Which of 8 films that contain cadmium has an electron affinity of 4.30 eV, to within 0.05 eV? We calculate the electron affinity one candidate at a time with PBEsol in VASP 6.6.1.

The mean nearest-neighbour distance of each candidate is known from previous calculations and is given in the table.

```
candidate	crystal structure	film	mean nearest-neighbour distance (Å)
Cd4HgTe5(11-20)	R3m	9.2 Å	2.768
Zn5Cd3Hg2O10(11-20)	–	8 Å, Hg at the surface	1.973
CdZnS2(11-20)	R3m	5.9 Å	2.325
Cd2AsCl(11-20)	P3m1	8.8 Å	2.554
Cd4TeSeS2(010)	Cm	8.6 Å	2.535
ZnCdTe2(110)	I-42d	4.5 Å	2.612
Cs2MgCdBr6(10-10)	P-3m1	6.6 Å	2.858
MgZnCdO3(11-20)	P3m1	7.7 Å	1.977
```

The choice is guided by a trend seen in earlier results for films that contain cadmium: a larger mean nearest-neighbour distance mostly means a smaller electron affinity. The first candidate is Cs2MgCdBr6(10-10), and its electron affinity comes out as 2.28 eV. We need a higher value, so we choose MgZnCdO3(11-20) with its smaller mean nearest-neighbour distance of 1.977 Å. It gives 4.29 eV. This crystal meets the target of 4.30 eV, so the search stops after two runs.